This search covers 8 crystals that contain boron. The target is a shear modulus of 52.6 GPa, with a tolerance of 3.0 GPa, and I calculate the candidates singly with PET-OMAD-S+D3(BJ) in UPET.

The table below gives the formation energy of each candidate, as known from earlier calculations.

```
candidate	formation energy (eV/atom)
Al2In4B2Sb3As5 (P1)	0.089
GaAg2BTe4 (I-4)	0.074
GaInB2N4 (P-42m)	-0.406
AlGa3B4P4N4 (P-6m2)	-0.171
GaB5N6 (P-62m)	-1.042
Al2BSbAs2 (I-4m2)	0.100
AlInBN3 (Cm)	-0.747
AlB3Sb2As2 (Cmm2)	0.298
```

Among crystals that contain boron, earlier results show that a higher formation energy mostly goes with a lower shear modulus. I let this guide which candidate to try.

First I calculated Al2In4B2Sb3As5, and the shear modulus is 27.7 GPa. The value is too low. So the next pick is AlGa3B4P4N4, whose formation energy is lower, at −0.171 eV/atom. It gives 54.3 GPa. This is the crystal I was looking for, so the search ends after two runs.